This search determines which of 10 crystals of two elements reaches a band gap of 1.972 eV within 0.400 eV. The band gap is obtained with DD-r2SCANH in VASP, for one candidate per run. Atomic positions and cell parameters were taken from a preceding HSE06+D3 relaxation. For guidance, the previously known mean atomic mass of each candidate is listed.

```
candidate,mean atomic mass (u)
Te2C (rutile),89.1
Se2C (Pa-3),56.7
CO2 (Cmce),14.7
Se2C (rutile),56.7
WSe2 (P6_3/mmc),113.9
SnSe2 (CdI2 type),92.2
NiO2 (CdI2 type),30.2
CS2 (Cmce),25.4
CO2 (Pnma),14.7
Te2C (Pnma),89.1
```

Earlier results for crystals of two elements show that those with a higher mean atomic mass mostly have a smaller band gap. This guides the choice of candidates.

For Te2C (rutile), the first crystal calculated, the band gap comes out as 2.493 eV. Above target. Selecting a higher mean atomic mass: SnSe2, mean atomic mass 92.2 u, result 1.594 eV. The value lies within the tolerance around the target of 1.972 eV, so this crystal is the one sought.